At which biaxial strain in the (0001) plane does Cd2PI (R3m) attain a mean nearest-neighbour distance of 2.600 Å, within a tolerance of 0.001 Å? Calculations with PET-OMat-S+D3(BJ) in UPET 0.3.1 are used to answer this. Calculations are available only at the following settings: -1.5, -1, -0.5 and 0 %.

An initial calculation at 0 % yields 2.606 Å. The present value is too high. As stretching a crystal usually moves its atoms apart, the appropriate next setting is -1 %. The calculation at this setting gives 2.596 Å. The straight line through the two latest results crosses the target at about -0.60 %. Accordingly, the next run is made at -0.5 %, the closest available setting. It gives 2.600 Å. This value agrees with the target of 2.600 Å within the tolerance, so no further run is required.